**Step by step: matching a target minimum direct gap among crystals of space group P3_121**

Our goal is a crystal with a minimum direct gap of 6.426 eV, within 0.200 eV, chosen from 16 crystals of space group P3_121. The calculations use r2SCAN in VASP 6.6.1, and we run them for one candidate at a time.

Here are the candidates together with their volumes per atom, taken from earlier calculations.

| candidate | volume per atom (Å³) |
|---|---|
| SiO2 | 12.657 |
| GaPO4 | 12.860 |
| AlNO4 | 9.840 |
| CdF2 | 12.944 |
| CO2 | 7.160 |
| AlPO4 | 12.932 |
| BPO4 | 9.576 |
| BAsO4 | 10.401 |
| S | 27.373 |
| BeBr2 | 25.674 |
| Te | 36.114 |
| GeO2 | 13.720 |
| TiO2 | 19.783 |
| SnO2 | 16.623 |
| In2O3 | 12.280 |
| InSbO4 | 16.575 |

Let us use what is already known about crystals of space group P3_121. For these crystals, earlier results show that a larger volume per atom mostly comes with a smaller minimum direct gap, and this helps us decide which candidate to try. We begin the search with In2O3. The result is 0.933 eV. Too low, so next comes CO2 with a smaller volume per atom of 7.160 Å³, giving 7.100 eV. Joining the last two results with a straight line points to a volume per atom near 7.720 Å³. We choose BPO4, whose volume per atom of 9.576 Å³ is closest, and get 8.235 eV. This is further from the target than before, which the rule of thumb did not predict for BPO4. Clearly, other things besides the volume per atom play a part. We keep searching. To bring the value down, a crystal with a larger volume per atom is needed. BAsO4, with a volume per atom of 10.401 Å³, gives 5.128 eV. Since the value is too low, a crystal with a smaller volume per atom is chosen next. This is AlNO4, with 9.840 Å³, and it gives 6.486 eV. We can stop here: this crystal meets the target of 6.426 eV.